The goal is the biaxial strain in the (11-20) plane that brings the in-plane stress of Li8HfO6 (R-3) to 4.53 GPa, with a tolerance of 0.50 GPa. The runs use PBEsol in VASP. We can run calculations only at -2.4, -1.2, +1.2 and +2.4 %.

The first run, at -1.2 %, gives -2.62 GPa.

Because more stretching needs more tensile stress, a result that is too low points to +1.2 % as the next setting. That run gives 2.41 GPa.

A straight line through the last two runs reaches the target at about +2.2 %. The nearest available setting is +2.4 %, which gives 4.58 GPa.

With the result inside the tolerance around the target of 4.53 GPa, the search finishes after three runs.